Which of 9 films with (001) faces has an electron affinity of 0.891 eV, to within 0.100 eV? We calculate the electron affinity with MS2 in VASP, one candidate at a time. The crystal structures used here had been relaxed beforehand with r2SCAN. Earlier calculations give the following values of band gap for the candidates.

```
candidate    crystal structure    film  band gap (eV)
GeSnO4(001)             I4_1/a  10.7 Å           1.66
TaVO5(001)              P2_1/m  12.4 Å           0.75
ZnWO4(001)                P2/c  12.3 Å           2.87
HfO2(001)                 Pbca   5.0 Å           3.48
ZrGeO4(001)             I4_1/a   5.3 Å           4.04
BiPO4(001)                Cmcm  10.8 Å           4.10
RbCl(001)            rock salt  10.0 Å           5.33
Ta2O5(001)                C2/c   8.0 Å           3.19
CaI2(001)                 Pnnm  13.7 Å           4.21
```

A useful guide comes from earlier results for films with (001) faces. Those with a larger band gap mostly have a smaller electron affinity, so we pick candidates with this in mind.

1. Our first candidate, Ta2O5(001), has an electron affinity of 5.284 eV.
2. Since we are above the target, we choose a crystal with a larger band gap. RbCl(001), at 5.33 eV, gives 0.870 eV.

That is close enough to the target of 0.891 eV, so this crystal is our answer.